At what biaxial strain in the (001) plane does the volume per atom of CoNiRu2Si8 (C2/m) reach 14.3 Å³, within 0.1 Å³? Calculations with PBE in VASP are used to answer this. Runs can be performed only at -1, 0, +1 and +2 %.

A first run at 0 % gives 14.0 Å³. The last value was too low, and stretching a crystal usually gives it more volume. Accordingly, +1 % is tried next and yields 14.1 Å³. The last step went the right way but not far enough, so the next run is at +2 %, further on. It gives 14.3 Å³. This falls within the tolerance of the target, so the search ends.